At which biaxial strain in the (001) plane does the density of SiO2 (rutile) reach 4.184 g/cm³, within 0.020 g/cm³? We answer this with PBEsol calculations in VASP. The available settings are -1.5, 0, +1.5 and +3 %, and no others can be used for a run.

The starting run at 0 % comes out at 4.228 g/cm³.
So far the result is too high. We know that stretching a crystal usually lowers its density, and this tells us which side to move to. The next setting is +3 %, and it gives 4.041 g/cm³.
We now know the target falls between the results at 0 % and +3 %. At +1.5 %, a setting between them, we get 4.134 g/cm³.
The target of 4.184 g/cm³ falls between the results for 0 % and +1.5 %, but both miss it by more than the tolerance. Of the two, 0 % is closer, giving 4.228 g/cm³. Interpolating linearly between them, we would reach 4.184 g/cm³ at about +0.7 %.

All the runs above appear in the table below, in the order in which they were performed.

```
strain (%)  density (g/cm³)
0                     4.228
3                     4.041
1.5                   4.134
```